Using Quantum ESPRESSO and PBEsol, we look for the share of Zn replaced by Cd at which the calculated band gap of MgZn3O4 (Cmc2_1) equals 0.382 eV, allowing a deviation of 0.020 eV. For this task, the runs have been set up at 0, 16.7, 66.7, 83.3 and 100 % and at no other settings.

The first calculation, at 66.7 %, yields 0.540 eV.

Because the result is too high and a single run says nothing about the direction, we add a run at 100 %. The result is 0.377 eV. This lies within the tolerance of the target, so the search ends here.